# Determination of the strain along [001] under uniaxial stress that yields a target volume per atom in AlB2PN2 (Cm)

The aim is to identify the strain along [001] under uniaxial stress for which AlB2PN2 (Cm) exhibits a volume per atom of 12.575 Å³ within 0.010 Å³. The calculations employ PBE+D3(BJ) as implemented in VASP. The available runs are restricted to settings of -1.5, -1, -0.5 and 0 %.

The search starts at -1.5 % and returns 12.381 Å³. The value obtained so far is too low. Since stretching a crystal usually gives it more volume, the next run used -1 %, which gave 12.446 Å³. A linear estimate from the last two runs gives about -0.01 %. The nearest setting that can be used is 0 %, yielding 12.578 Å³. The value thus meets the target of 12.575 Å³ within the stated tolerance, and the search ends here after three runs.

The following table summarises all runs in the order in which they were performed.

```
strain (%)	volume per atom (Å³)
-1.5	12.381
-1	12.446
0	12.578
```